This entry finds the biaxial strain in the (001) plane at which the volume per atom of Hf3Ni2Si3 (Cmcm) reaches 15.51 Å³, within 0.03 Å³. Calculations with PBE in VASP supply each value. Runs are possible at -1, 0, +1 and +2 % only.

A first run at −1 % returns 15.11 Å³. So far the result is too low, and stretching a crystal usually gives it more volume. The next run therefore uses +1 % and yields 15.52 Å³.

This lies within the tolerance, so the search stops here. Exactly 15.51 Å³ would follow at about +0.95 %, by interpolation between the runs.